This search looks for the number of layers at which the minimum direct gap of GaSe (P-6m2) equals 1.939 eV, to within 0.060 eV. All runs are done with HSE06@PBE in GPAW 26.7.0. The structures come from an earlier relaxation with PBE+D3(BJ). Only 1, 2, 3 and 4 layers are possible as settings for the runs.

At 4 layers, the first value is 1.818 eV. The result of the first run, taken at an end of the available settings, is too low. This leaves the settings on one side only. With 3 layers, the calculation gives 1.970 eV. That lies within the tolerance around the target of 1.939 eV. The search stops here.